A crystal with a target effective hole mass among crystals that contain aluminium

Which of 15 crystals that contain aluminium has an effective hole mass of 4.67 mₑ, within 0.06 mₑ? I calculated the effective hole mass for one candidate at a time, using r2SCAN in the unnamed code. Previous calculations provide the band gap for all candidates, as follows:

| candidate | structure | band gap (eV) |
|---|---|---|
| Al6GaP7 | Cm | 1.917 |
| Al2GaInP4 | P-4m2 | 1.892 |
| AlGaAg2S4 | I-4 | 2.043 |
| Al3GaSb3P | R3m | 0.705 |
| Al2CuAsSe2 | I-4m2 | 1.148 |
| ScAlGa6O12 | P1 | 3.487 |
| AlGa2InSb4 | Pmm2 | 0.545 |
| AlGaIn2S6 | R3 | 1.496 |
| Al3AuAs2Se2 | P-4m2 | 1.037 |
| Ga3AlN4 | P3m1 | 2.801 |
| AlInC3N6 | R3c | 2.879 |
| AlGa3Te2S4 | Cm | 2.429 |
| AlGa2As3 | I-4m2 | 1.384 |
| AlGa2P3 | I-4m2 | 1.905 |
| ZnAlPSe | R3m | 2.488 |

For crystals that contain aluminium, earlier results show a larger effective hole mass mostly in those with a larger band gap. The search follows this.

I started with Al3GaSb3P. Its effective hole mass comes out as 0.22 mₑ. Too low. I moved to a larger band gap with AlInC3N6 (2.879 eV), which gives 1.62 mₑ. The value is too low, so a larger band gap is needed. ScAlGa6O12, at 3.487 eV, gives 4.64 mₑ. This crystal is the one being sought, so the search ends after three runs.